Among 12 crystals that contain gold, one with a longitudinal speed of sound of 4.1 km/s, within 0.1 km/s, was to be found. Candidates were calculated one at a time with PBE in SIESTA.

Listed below is the volume per atom of each candidate, taken from earlier calculations.

```
candidate     structure  volume per atom (Å³)
AlAu3        Cu3Au type                 17.30
ZnAu3        Cu3Au type                 17.29
Al2Au      antifluorite                 18.85
InNiAu2            Pmmm                 16.87
MgAu          CsCl type                 18.09
La2ZnAu          P4/mmm                 26.50
GaAuSe2             R3m                 27.07
KAuO2            P2_1/c                 16.45
RbAu          CsCl type                 35.85
ZnAlAu     half-Heusler                 18.71
K2AgAuO4            P-1                 16.12
Au3Pd        Cu3Au type                 17.27
```

Earlier results for crystals that contain gold show that those with a larger volume per atom mostly have a lower longitudinal speed of sound, and this was used to guide the choice of candidates. The search was started with MgAu, which gave 3.6 km/s. To bring the result up, K2AgAuO4 was taken next, as its volume per atom of 16.12 Å³ is smaller. It gave 4.1 km/s. The target of 4.1 km/s is met within the tolerance, so this crystal is the one that was sought.